Out of 14 crystals that contain lithium, the aim was to find one with an effective hole mass of 0.14 mₑ, allowing 0.03 mₑ. Candidates were calculated one after another with PBEsol in GPAW.

Each candidate's band gap had been calculated earlier. The values were as follows.

```json
[
  {"candidate": "Li2AlGaTe4", "structure": "I-4", "band gap (eV)": 1.681},
  {"candidate": "LiSbS2", "structure": "P-3m1", "band gap (eV)": 0.921},
  {"candidate": "Li2HCl", "structure": "R-3m", "band gap (eV)": 3.882},
  {"candidate": "Li2HfPbSe4", "structure": "Pmm2", "band gap (eV)": 0.370},
  {"candidate": "SrLi4Se2I2", "structure": "P4/mmm", "band gap (eV)": 2.048},
  {"candidate": "Li3SbS3", "structure": "R-3", "band gap (eV)": 2.000},
  {"candidate": "LiIn2AuSe4", "structure": "I-4", "band gap (eV)": 0.307},
  {"candidate": "Na2LiY3S6", "structure": "C2/m", "band gap (eV)": 2.082},
  {"candidate": "Li2AgSbBr6", "structure": "Fm-3m", "band gap (eV)": 0.536},
  {"candidate": "Li2MgSnSe2S2", "structure": "Pc", "band gap (eV)": 2.079},
  {"candidate": "Li3Bi", "structure": "Fm-3m", "band gap (eV)": 0.409},
  {"candidate": "LiGa2AgTe4", "structure": "I-4", "band gap (eV)": 1.036},
  {"candidate": "NaLiAs2Se4", "structure": "Cm", "band gap (eV)": 0.528},
  {"candidate": "NaSrLiGeS4", "structure": "I-4", "band gap (eV)": 2.316}
]
```

Earlier data on crystals that contain lithium showed a larger band gap mostly paired with a larger effective hole mass. The next candidate was chosen with this in mind.

The search started with NaSrLiGeS4. Its effective hole mass was 1.24 mₑ. Being too high, the result led to the choice of LiIn2AuSe4, a crystal with a smaller band gap of 0.307 eV, which yielded 0.15 mₑ. This crystal fell within the tolerance, so the search was complete after two runs.